Target: an effective hole mass of 0.345 mₑ, within 0.030 mₑ, among 15 crystals that contain magnesium. Each candidate is calculated with PBEsol in Quantum ESPRESSO, one after the other.

The following table lists the band gap for each candidate, taken from earlier calculations.

```
candidate   structure  band gap (eV)
Mg3SiGe2N6       P31c           0.57
Mg7Se3S4          R3m           2.62
Mg3Zn2HgO6         C2           0.93
MgMoN2       P6_3/mmc           0.73
La2MgHfO6         R-3           4.39
MgCd2Te2Se       P3m1           0.83
Mg2ZnCdS4        C2/m           1.22
MgZn2Ga2O6        R3m           1.23
Mg6As3P          R-3m           0.60
MgZn5Te6         Pmm2           1.36
MgMnTeSe         Pmm2           0.55
Mg5TeS4           R3m           1.08
Mg3HgSe4        P-43m           1.31
Mg2HgTe3         P3m1           0.54
MgHgSe2         P-4m2           0.53
```

Among crystals that contain magnesium, a larger band gap mostly goes with a larger effective hole mass, according to earlier results. This guides the choice of candidates.

The search starts with Mg2HgTe3, which gives 0.148 mₑ. With the value too low, Mg2ZnCdS4 follows, with a larger band gap of 1.22 eV. It yields 0.829 mₑ. From the last two results, a linear estimate puts the target at about 0.74 eV in band gap. Among those left, MgMoN2 is nearest at 0.73 eV, and its result is 0.408 mₑ. The linear estimate from the last two results is a band gap of about 0.66 eV. The closest remaining candidate is Mg6As3P, with 0.60 eV. It gives 0.475 mₑ. Against expectation, Mg6As3P moves the result away from the target. Since band gap does not account for everything, the search proceeds. With the value too high, MgMnTeSe follows, with a smaller band gap of 0.55 eV. It yields 0.334 mₑ. That is within the tolerance, which ends the search with this crystal.